To find the strain along [0001] under uniaxial stress that brings the volume per atom of Al7As6P (R3m) to 23.14 Å³ (tolerance 0.03 Å³), we ran a series of PET-OMat-S calculations in UPET 0.3.1. Only the settings -1.2, 0, +1.2 and +2.4 % are accessible in the present set of runs.

Our initial setting of +1.2 % gives 23.32 Å³. At this stage the result was too high. It is known that stretching a crystal usually gives it more volume, so 0 % was chosen next, giving 23.15 Å³. Since this result is within the tolerance, no further runs were needed. In total, the search took two runs.